Finding the share of Ga replaced by Al that gives GaN (wurtzite) a chosen band gap

At what share of Ga replaced by Al does the band gap of GaN (wurtzite) come to 2.13 eV, give or take 0.10 eV? This search answers the question with PBE calculations run in Quantum ESPRESSO. Runs are available at 0, 16.7, 50, 83.3 and 100 % and at no other settings.

We begin at 100 % and obtain 4.06 eV.
With the first run at a limit of the range and its value too high, the remaining choices all lie on one side. The run at 50 % yields 2.88 eV.
The linear estimate from the last two runs is about 18 %. The nearest setting we can use is 16.7 %, and it gives 2.11 eV.
With this result inside the tolerance, we stop after three runs.